**Adjusting the biaxial strain in the (0001) plane to bring NbMoSe3S (P3m1) to a target density**

NbMoSe3S (P3m1): which biaxial strain in the (0001) plane gives a density of 5.944 g/cm³, to within 0.030 g/cm³? Calculations with rev-vdW-DF2 in CP2K 2026.2 should answer this. We are restricted to -3, -1.5, 0, +1.5 and +3 %. Any other setting cannot be run.

The first calculation, at 0 %, comes out at 6.080 g/cm³.
+1.5 % next, because the value is too high and stretching a crystal usually lowers its density. Result: 5.939 g/cm³.
Inside the tolerance, so search finished. Total: two runs.
Interpolated between runs: 5.944 g/cm³ exactly at roughly +1.45 %.